We search for the pressure that brings the change in volume per atom of ZrO (P-62m) to -7.784 % ± 0.300 %. All runs use r2SCAN in GPAW. Calculations can be done at 5, 10, 15 and 20 GPa only.

The search begins at 15 GPa, which gives -6.095 %. Too high. A second run at 5 GPa is needed to see the trend. It gives -2.253 %. Drawing a straight line through the last two results gives about 19.4 GPa. At 20 GPa, the nearest setting, the result is -7.760 %. The target is met within the tolerance, and the search is complete.